This search looked for the biaxial strain in the (0001) plane that brought the mean nearest-neighbour distance of Al2O3 (R-3c) to 1.8277 Å, within 0.0010 Å, using rSCAN calculations in VASP 6.6.1. The settings open to the runs were limited to -2.25, -1.5, -0.75 and 0 %.

The search began at 0 %, which gave 1.8522 Å.

The last value was too high. The next setting, -1.5 %, was taken from the side indicated by the fact that stretching a crystal usually moves its atoms apart, and the run gave 1.8359 Å.

From the last two runs, a linear estimate placed the target near -2.25 %. The closest setting that could be used was -2.25 %, where the value was 1.8281 Å.

That value was close enough to 1.8277 Å, and the search stopped there, having taken three runs.